Goal: a volume per atom of 20.8 Å³, within 0.5 Å³, among 12 crystals that contain lead. Candidates are calculated singly with PBE in the unnamed code.

Each candidate comes with its mean atomic mass, which is already known:

```json
[
  {"candidate": "HgPbH3 (P4mm)", "mean atomic mass (u)": 82},
  {"candidate": "Pb4TeSe3 (I4/mmm)", "mean atomic mass (u)": 149},
  {"candidate": "HgPbH3 (cubic perovskite)", "mean atomic mass (u)": 82},
  {"candidate": "IrPb2 (cubic Laves)", "mean atomic mass (u)": 202},
  {"candidate": "PbS (I4mm)", "mean atomic mass (u)": 120},
  {"candidate": "PbO (rock salt)", "mean atomic mass (u)": 112},
  {"candidate": "Ag2Pb (P4/nmm)", "mean atomic mass (u)": 141},
  {"candidate": "PbS (Cmcm)", "mean atomic mass (u)": 120},
  {"candidate": "ZnPbF (Pmmn)", "mean atomic mass (u)": 97},
  {"candidate": "NbPbI (P6_3/mmc)", "mean atomic mass (u)": 142},
  {"candidate": "SnPb3S4 (Pm-3m)", "mean atomic mass (u)": 109},
  {"candidate": "HfPb2 (cubic Laves)", "mean atomic mass (u)": 198}
]
```

Among crystals that contain lead, a higher mean atomic mass mostly goes with a larger volume per atom, as earlier results show. The search uses this to pick candidates.

We start with IrPb2 and obtain 26.3 Å³. Too high, so we move to a lower mean atomic mass. For Pb4TeSe3, with 149 u, the result is 31.5 Å³. The step to Pb4TeSe3 went the wrong way, contrary to the rule of thumb. The mean atomic mass is only part of the picture. Since the last result was too high, a candidate with a lower mean atomic mass was taken. For HgPbH3 (cubic perovskite) (82 u), 15.8 Å³ was obtained. This is too low, so the next candidate has a higher mean atomic mass: PbS (I4mm), at 120 u. It gives 27.1 Å³. The linear estimate from the last two results places the target near a mean atomic mass of 99 u. The closest candidate left is ZnPbF (97 u), which yields 20.9 Å³. Its value matches the target of 20.8 Å³ within the tolerance, so this is the crystal we were looking for.